Determination of the biaxial strain in the (110) plane at which Si (diamond) attains a target volume per atom

It was to be determined at which biaxial strain in the (110) plane the volume per atom of Si (diamond) comes to 20.28 Å³ within 0.10 Å³. Calculations were performed with VASP at the Hartree-Fock level. The accessible settings are restricted to -3, -1.5, 0, +1.5 and +3 %, and no runs are possible at any other value.

The first run, at 0 %, gave 20.57 Å³. A value that is too high has been obtained up to this point. Since stretching a crystal usually gives it more volume, the setting −1.5 % is selected next, and the result is 20.08 Å³. The target of 20.28 Å³ is bracketed by the results for −1.5 % and 0 %, two neighbouring settings, yet it is not met within the tolerance by either. Of the two, −1.5 % comes closest, with 20.08 Å³. If a straight line is drawn between the results, the target is reached at about −0.9 %.